This entry identifies which of 9 crystals that contain germanium has an effective hole mass of 0.30 mₑ, within 0.06 mₑ. It calculates the effective hole mass for one candidate at a time with SCAN in VASP. Earlier calculations give the band gap of each candidate, as the following table lists.

| candidate | band gap (eV) |
|---|---|
| SiGeSn2Se4S4 (C2) | 2.11 |
| Si13Ge (R3) | 0.81 |
| MgCdGe2As4 (I-4) | 0.58 |
| Si2GeC3 (P6_3mc) | 2.23 |
| TiGeSn2Se4S4 (C2) | 1.29 |
| SiGe9 (Imm2) | 0.41 |
| ZrSi4GeN8 (F-43m) | 3.29 |
| ZrGe2SnO8 (Cmmm) | 2.40 |
| CsGeI2Br (P4/mmm) | 0.52 |

Earlier results for crystals that contain germanium show that those with a larger band gap mostly have a larger effective hole mass. This guides the choice of candidates. A calculation for MgCdGe2As4, the first candidate, gives an effective hole mass of 0.12 mₑ. Too low. A candidate with a larger band gap follows, namely TiGeSn2Se4S4 at 1.29 eV, and yields 0.80 mₑ. A linear estimate from the last two results places the target near a band gap of 0.77 eV. The closest candidate left is Si13Ge, at 0.81 eV, which yields 0.23 mₑ. The search ends without a match. The results so far and the rule that guides the search place the wanted crystal at a band gap between 0.81 eV and 1.29 eV, but no untried candidate falls in that range. The closest result belongs to Si13Ge, at 0.23 mₑ.